Target: an electron affinity of 2.471 eV for Al2O3 (R-3c), within 0.020 eV. Setting: thickness of a film with (0001) faces. Method: LDA in GPAW 26.7.0. For the record, PBEsol was used to relax the crystal structures before these values were calculated. Runs can be done only at 4.3, 6.5, 8.7 and 10.8 Å, and at no other settings.

The search opens with a run at 8.7 Å. The result is 2.131 eV.

That is below the target, and a single run does not show which way to move, so a second run is made at 4.3 Å. It gives 2.460 eV.

This result is within tolerance, and the search is done.